## Finding the thickness of a film with (100) faces that gives YSc4N5 (I4/m) a desired mean nearest-neighbour distance

We want to find the thickness of a film with (100) faces at which YSc4N5 (I4/m) has a mean nearest-neighbour distance of 2.152 Å, to within 0.003 Å, using PBEsol calculations in Quantum ESPRESSO 7.5. Calculations are available only at the following settings: 3.6, 7.2, 10.8 and 14.4 Å.

The first run, at 10.8 Å, gives 2.142 Å.

Since the result is too low and one point says nothing about the trend, we add a run at 14.4 Å. It gives 2.151 Å.

The result lies within the tolerance of the target value, so no further runs are needed.